Crystals of four elements with a given effective electron mass

For 11 crystals of four elements, the question is which one has an effective electron mass of 0.91 mₑ within 0.03 mₑ. Runs use r2SCAN+rVV10 with VASP 6.6.1, one crystal at a time. All crystal structures are those relaxed with PBE+D3(BJ) before the present runs.

Known minimum direct gap of the candidates, from earlier calculations:

| candidate | structure | minimum direct gap (eV) |
|---|---|---|
| BiSbS2I2 | Pmn2_1 | 1.9 |
| Ga3InTe2Se2 | P3m1 | 0.6 |
| ZrHfI2N2 | R3m | 2.3 |
| ZrSn4Se2S8 | P3m1 | 1.3 |
| Li2H2SO | Pm | 3.9 |
| Hf2BrN2Cl | R3m | 2.8 |
| InBi2SbS6 | R3m | 0.8 |
| Ga2InSe2S | Cm | 1.2 |
| ScInTeSe2 | R3m | 1.6 |
| AlB3P2N2 | Pmm2 | 1.4 |
| TaVMo2O11 | R3m | 1.5 |

Within crystals of four elements, earlier data link a larger minimum direct gap with a larger effective electron mass in most cases. This guides the choice, and the rule is not applied beyond crystals of four elements.

A first calculation for InBi2SbS6 yields 0.24 mₑ. The result falls short of the target. Next is ZrHfI2N2, whose minimum direct gap is larger at 2.3 eV, and it gives 0.86 mₑ. This is too low, so a crystal with a larger minimum direct gap is next: Hf2BrN2Cl, with 2.8 eV. It gives 0.90 mₑ. The result for Hf2BrN2Cl, 0.90 mₑ, meets the target.